Matching a target density of MgZn2SeS2 (P3m1) through adjustment of the pressure

This section seeks the pressure for which MgZn2SeS2 (P3m1) attains a density of 3.765 g/cm³, allowing a deviation of 0.010 g/cm³. The density is calculated with PBE using VASP 6.6.1. Runs were possible at 0, 1, 2, 3 and 4 GPa only, and the discussion below is confined to these settings.

The first calculation, at 0 GPa, gives 3.703 g/cm³. At 2 GPa, the calculation gives 3.820 g/cm³. This setting was selected because the preceding value was too low and because pressure raises the density. A straight line through the last two results reaches the target at about 1.1 GPa. The nearest available setting is 1 GPa, which gives 3.763 g/cm³. The result agrees with the target of 3.765 g/cm³ to within the tolerance, so no further runs are required.